Strain along [001] under uniaxial stress and the uniaxial stress of Sr2TiSnO6 (I4/m)

The runs below seek the strain along [001] under uniaxial stress at which Sr2TiSnO6 (I4/m) has a uniaxial stress of 3.64 GPa, within 0.40 GPa. All of them were carried out with PBEsol in VASP. Runs can be carried out at -1.6, -0.8, +0.8 and +1.6 % and at no other settings.

The initial run is made at -1.6 % and gives -4.32 GPa.

The value so far was too low, and since more stretching needs more tensile stress, the search moved to -0.8 %, which gave -2.08 GPa.

A linear estimate from the last two runs places the target near +1.24 %, so the next run is made at the nearest available setting, +1.6 %. It yields 3.73 GPa.

That result lies close enough to the target of 3.64 GPa, and no further runs were needed.